## Required pressure for a given maximum zone-centre phonon frequency without LO shift of La2MgS4 (spinel)

I need the pressure at which La2MgS4 (spinel) has a maximum zone-centre phonon frequency without LO shift of 313.41 cm⁻¹, with a tolerance of 2.00 cm⁻¹. To find it I ran PBEsol calculations in VASP at several settings. Only the following settings can be run: 0, 1.5, 3 and 4.5 GPa.

My first setting was 0 GPa, which gives 297.43 cm⁻¹. I began at one end of the available settings. The value was too low, so the only settings left to try were on one side, and I continued with 3 GPa. It gave 318.86 cm⁻¹.

The target lies between the results at 0 GPa and 3 GPa, so I ran 1.5 GPa next. It gives 307.68 cm⁻¹. No setting meets the target. The target of 313.41 cm⁻¹ lies between the results for 1.5 GPa and 3 GPa, which are neighbours, but neither is within tolerance. The closest is 3 GPa with 318.86 cm⁻¹. A straight line between the two results reaches 313.41 cm⁻¹ at about 2.3 GPa.